For Nb3ZnNi (I4mm), I searched for the strain along [100] under uniaxial stress that brings the uniaxial stress to −1.079 GPa ± 0.100 GPa. All runs used PET-OMAD-S in UPET 0.3.1. I can only run calculations at the following settings: -1.6, -0.8, +0.8 and +1.6 %.

I started at +0.8 % and obtained 0.576 GPa. So far the result is too high. It is known that more stretching needs more tensile stress. On that basis I continued with −1.6 %, which gave −1.087 GPa. The result lies within the tolerance of the target, so no further runs are needed.